At which biaxial strain in the (0001) plane does the density of VCrS4 (P-6m2) reach 4.11 g/cm³, within 0.01 g/cm³? Calculations with PBE+D3(BJ) in VASP 6.6.1 answer this. Only the values -1.5, -0.75, 0, +0.75 and +1.5 % can be sampled in the calculations.

The first run, at 0 %, gives 4.03 g/cm³. The last value was too low. It is known that stretching a crystal usually lowers its density. This points to -0.75 % as the next setting. The run gave 4.08 g/cm³.

A straight line through the last two runs reaches the target at about -1.20 %. The nearest available setting is -1.5 %, which gives 4.13 g/cm³. We found no setting that fits. -1.5 % and -0.75 % are neighbouring settings, and their results bracket the target of 4.11 g/cm³. Both fall outside the tolerance. -1.5 % gives the closest value, 4.13 g/cm³. A straight line between the two results meets the target at about -1.20 %.